This section looks for a crystal among 15 crystals that contain germanium whose minimum direct gap is 3.50 eV, within 0.10 eV. Candidates are calculated one after another with PBEsol in Quantum ESPRESSO 7.5. For the crystal structures, a prior relaxation with PBE was used.

Already available for all candidates is the mean atomic mass, given in this table.

| candidate | mean atomic mass (u) |
|---|---|
| Si2GeC3 (P3m1) | 27.47 |
| HfZnCdGeO6 (R3) | 52.49 |
| MgGe2PbN4 (Cm) | 54.10 |
| GeO2 (Pnma) | 34.88 |
| HfGeO4 (P-4m2) | 52.52 |
| Ge5SnN8 (F-43m) | 42.42 |
| Si5GeN8 (I-4) | 23.22 |
| SiGe3O8 (P2/m) | 31.16 |
| ZrHfGe2Se8 (P2) | 87.23 |
| Si3Ge3N8 (C2) | 29.59 |
| Ge3N4 (Fd-3m) | 39.13 |
| GeSiC2 (I-42d) | 31.18 |
| Si2GeN4 (P2_1/m) | 26.40 |
| SiGe4 (I-4m2) | 63.72 |
| Si2GeSnO8 (C2) | 31.29 |

Among crystals that contain germanium, a higher mean atomic mass has mostly gone with a smaller minimum direct gap in earlier results, and the search uses this as a guide.

The first candidate is GeO2, and its minimum direct gap comes out as 2.81 eV.

With the result too low, Si5GeN8 follows, having a lower mean atomic mass of 23.22 u. It gives 3.62 eV.

A straight line through the last two results puts the target at a mean atomic mass of about 24.95 u. Of the remaining candidates, Si2GeN4 comes nearest (26.40 u), and it gives 3.57 eV.

With this result, the search has found its crystal.